## Finding the share of Se replaced by S that sets the band gap of As2Se3 (C2/m)

For As2Se3 (C2/m), the share of Se replaced by S is varied until the band gap lies within 0.020 eV of 1.285 eV. The band gap at each setting is calculated with HSE06+D3(BJ) in the unnamed code. All calculations used structures relaxed beforehand with PBE+D3(BJ). Runs are available only at 0, 33.3, 66.7, 83.3 and 100 %.

A first calculation at 33.3 % yields 1.006 eV. Too low, but one run gives no direction. A second run at 66.7 % yields 1.218 eV. From the last two runs, a straight line places the target at roughly 77 %, so the nearest available setting, 83.3 %, is run next and gives 1.292 eV. The value falls inside the tolerance, and the search ends here.